Setting the lattice parameter b of Si2GeN4 (Pm) by adjusting the share of Si replaced by Hf

We look for the share of Si replaced by Hf that brings the lattice parameter b of Si2GeN4 (Pm) to 3.29 Å, allowing a deviation of 0.03 Å. Each run uses PBEsol in GPAW. Only the settings 0, 25, 50, 75 and 100 % are available for the runs, so the answer has to be one of these.

Starting at 75 %, we obtain 3.22 Å.

This is too low, and a single run does not show which way to go, so a second run is made at 50 %. It gives 3.13 Å.

A linear estimate based on the last two runs gives about 94 %. Running at the nearest setting, 100 %, yields 3.37 Å.

Between the neighbouring settings 75 % and 100 % the result passes the target of 3.29 Å, but neither of them lands within the tolerance. Of the two, 75 % comes closest, giving 3.22 Å. Drawing a straight line between the two results, the target would be reached at about 87 %.